The aim is to identify the pressure for which the basal-plane Drude plasma energy of ScB2 (P6/mmm) equals 5.830 eV to within 0.020 eV. This is addressed by calculations with VASP at the PBE level. The set of settings for which runs are possible is limited to 0, 3, 6 and 12 GPa.

The initial run is performed at 0 GPa and gives 5.670 eV. With the first run placed at the extreme setting and its value too low, all remaining candidates lay on one side. Of these, 3 GPa was calculated next and yielded 5.724 eV. The last two runs define a straight line that meets the target near 8.9 GPa. The closest setting that can be used is 6 GPa, which gives 5.780 eV. Since the last step was in the right direction but insufficient, the setting is moved on to 12 GPa, giving 5.863 eV. The search was ended without a match. Although 5.830 eV lies between the results of 6 GPa and 12 GPa, adjacent in the set of available settings, both deviate by more than the tolerance. The nearest value, 5.863 eV, was obtained with 12 GPa, and interpolation places the target at about 9.6 GPa.